Which of the films with (11-20) faces that contain selenium has the wanted ionisation energy

Among 15 films with (11-20) faces that contain selenium, one with an ionisation energy of 5.3 eV, within 0.1 eV, is sought. Calculations with PBEsol in SIESTA are run one candidate at a time. We start from known values of the band gap. Earlier calculations give them for all candidates, as listed below.

<table>
<tr><th>candidate</th><th>crystal structure</th><th>film</th><th>band gap (eV)</th></tr>
<tr><td>Zn2SeS(11-20)</td><td>R3m</td><td>7.8 Å</td><td>2.449</td></tr>
<tr><td>SnPbSeS(11-20)</td><td>R3m</td><td>6.3 Å</td><td>0.342</td></tr>
<tr><td>Sn2SeS(11-20)</td><td>R-3m</td><td>4.1 Å</td><td>1.223</td></tr>
<tr><td>ZnCdSe2(11-20)</td><td>R3m</td><td>6.2 Å</td><td>1.900</td></tr>
<tr><td>Y2SeC(11-20)</td><td>R-3m</td><td>7.4 Å</td><td>0.738</td></tr>
<tr><td>GePb4Te4Se(11-20)</td><td>R3m</td><td>4.4 Å</td><td>1.055</td></tr>
<tr><td>MgCdSe2(11-20)</td><td>P3m1</td><td>4.3 Å</td><td>2.774</td></tr>
<tr><td>CdSnTeSe(11-20)</td><td>R3m</td><td>6.4 Å</td><td>1.382</td></tr>
<tr><td>InCuSeS(11-20)</td><td>P3m1</td><td>4.0 Å</td><td>1.173</td></tr>
<tr><td>Pb2SeS(11-20)</td><td>R-3m</td><td>4.2 Å</td><td>1.673</td></tr>
<tr><td>Mg2GeSe3(11-20)</td><td>P-3m1</td><td>7.9 Å</td><td>1.191</td></tr>
<tr><td>Cd2SeS(11-20)</td><td>P3m1</td><td>6.3 Å</td><td>2.123</td></tr>
<tr><td>Zn4Se3S(11-20)</td><td>R3m</td><td>5.9 Å</td><td>2.276</td></tr>
<tr><td>Hg5Te3Se2(11-20)</td><td>R3m</td><td>4.5 Å</td><td>1.601</td></tr>
<tr><td>SnPb4Se5(11-20)</td><td>R-3m</td><td>4.3 Å</td><td>1.373</td></tr>
</table>

Among films with (11-20) faces that contain selenium, a larger band gap mostly goes with a higher ionisation energy. This follows from earlier results and guides the search.

1. We start with SnPbSeS(11-20), which gives 4.3 eV.
2. This is too low, so the next candidate has a larger band gap: InCuSeS(11-20), with 1.173 eV. It gives 5.2 eV.

The value fits the target within the tolerance. The search ends after two runs.